**Band gap of WS2 (single layer) as a function of biaxial strain in its plane**

This part of the data set records a search for the biaxial strain in its plane that brings the band gap of WS2 (single layer) to 1.15 eV, to within 0.04 eV, using calculations with r2SCAN in GPAW 26.7.0. Calculations in this data set can be run only at 0, +1, +2 and +3 %, and no intermediate settings are available.

At 0 %, the starting point, the calculation yields 1.89 eV. The search began at one end of the settings, where the result turned out too high. Only one direction was left open after that, and the following run, at +2 %, gave 1.38 eV. A linear estimate from the last two runs places the target near +2.9 %, so the next run is made at the nearest available setting, +3 %. It yields 1.15 eV. This is within the tolerance of the target, so the search ended here after three runs.